# Tuning the volume per atom of CdSnO2 (Cm) by share of Cd replaced by Zn

This memo reports a search for the share of Cd replaced by Zn at which CdSnO2 (Cm) has a volume per atom of 17.079 Å³, to within 0.200 Å³. All runs use PBEsol in VASP 6.6.1. Runs are available only at 0, 33.3, 66.7 and 100 %.

Starting at 33.3 % yields 17.592 Å³. A second point is needed to find the direction, as the value is too high. At 100 % it is 15.995 Å³. A straight line through the last two runs reaches the target at about 55 %. The nearest available setting is 66.7 %, which gives 16.791 Å³. Since the results for 33.3 % and 66.7 % enclose the target of 17.079 Å³ and both lie outside the tolerance, no available setting works. Of the two, 66.7 % is closer, giving 16.791 Å³. A straight line between them meets the target near 55 %.